## Crystals that contain gallium: screening by maximum zone-centre phonon frequency without LO shift

For 12 crystals that contain gallium, the maximum zone-centre phonon frequency without LO shift is not yet known. The crystal that reaches 272.7 cm⁻¹, within 20.0 cm⁻¹, is located by calculating the candidates successively with SevenNet-0 in SevenNet 0.13.0. The volume per atom of each candidate, known from earlier calculations, is listed in the table below.

```
candidate    structure  volume per atom (Å³)
GaAg2BC2         P-6m2                 11.93
Y2AlGa2N5          R3m                 11.47
Al4Ga2As4PN       C222                 20.25
GaInO3            R-3c                 11.28
Ga4NiCu4Pt        P4mm                 13.64
AlGaIn2Se6          R3                 24.20
GaInP2           P-4m2                 23.49
AlGaCu2O4        P-3m1                 10.79
GaFe3            Fm-3m                 11.99
ZrTa2Ga9          C2/m                 16.61
AlGa2InSb4        Pmm2                 31.70
ScGaO3             R3m                 11.94
```

Among crystals that contain gallium, a larger volume per atom has generally gone together with a lower maximum zone-centre phonon frequency without LO shift in earlier results, and the search makes use of this.

Starting with AlGaCu2O4, one obtains a maximum zone-centre phonon frequency without LO shift of 751.1 cm⁻¹. The value lies above the target. The search therefore turns to AlGaIn2Se6, whose volume per atom of 24.20 Å³ is larger, and obtains 259.9 cm⁻¹. Its value lies within the tolerance, and this crystal is accordingly the one that was sought. The search required two runs.